Target net spin moment per atom within crystals with the half-Heusler structure

The question is which of 12 crystals with the half-Heusler structure reaches a net spin moment per atom of 0.55 μB, within 0.05 μB. Candidates are calculated one after another using LDA in GPAW 26.7.0. The candidates, with mean nearest-neighbour distance as known from earlier calculations:

| candidate | mean nearest-neighbour distance (Å) |
|---|---|
| CoMoSi | 2.362 |
| MnCoSb | 2.449 |
| MnPtSb | 2.633 |
| MnPdSb | 2.620 |
| MnNiSb | 2.487 |
| AlCoNi | 2.323 |
| CoRuSi | 2.338 |
| AlCoRu | 2.426 |
| AlCoCu | 2.343 |
| VNiSi | 2.327 |
| AlCoPt | 2.468 |
| TiFeSb | 2.510 |

Earlier results for crystals with the half-Heusler structure show that those with a larger mean nearest-neighbour distance mostly have a larger net spin moment per atom. This guides the choice. First candidate: AlCoCu, with a net spin moment per atom of 0.00 μB. Since the value is too low, AlCoPt is tried next for its larger mean nearest-neighbour distance of 2.468 Å. It gives 0.56 μB. This is the crystal sought, and the search ends.